Finding the pressure that gives LiCuO2 (C2/m) a target lattice parameter c

At which pressure does the lattice parameter c of LiCuO2 (C2/m) reach 5.39 Å, within 0.01 Å? Calculations with PET-OMAD-S+D3(BJ) in UPET 0.3.1 answer this. Calculations can be run at 0, 2.5, 5 and 10 GPa and at no other settings.

The first run, at 0 GPa, gives 5.50 Å. With the value too high, the search moves toward 5 GPa because pressure usually shortens the lattice parameters. That run gives 5.45 Å. From a straight line through the last two results, the target lies near 11.0 GPa. At 10 GPa, the closest available setting, the result is 5.39 Å. This is within the tolerance, so the search ends.

The following table gives every run in order of execution.

```
pressure (GPa)  c (Å)
0                5.50
5                5.45
10               5.39
```